The aim is a minimum optical phonon frequency of 124.6 cm⁻¹ for SiO2 (P3_121), within 5.0 cm⁻¹, by changing the pressure. Each setting was calculated with PBE, using Quantum ESPRESSO. Keep in mind that we can only run the calculations at 0, 5, 10 and 20 GPa, so the answer has to be one of those settings.

The first run, at 0 GPa, gives 114.3 cm⁻¹. Starting at an extreme setting has a useful consequence here: the value was too low, so every remaining candidate lies on the same side. The next run used 10 GPa and returned 148.2 cm⁻¹. Drawing a straight line through the last two results puts the target at roughly 3.0 GPa. The closest setting I could use is 5 GPa, and it gives 137.5 cm⁻¹. No setting hits the target. The results for 0 GPa and 5 GPa, which are neighbours in the range, bracket 124.6 cm⁻¹, but neither is within the tolerance. The closer of the two is 0 GPa, at 114.3 cm⁻¹. A straight line between them reaches 124.6 cm⁻¹ at about 2.2 GPa.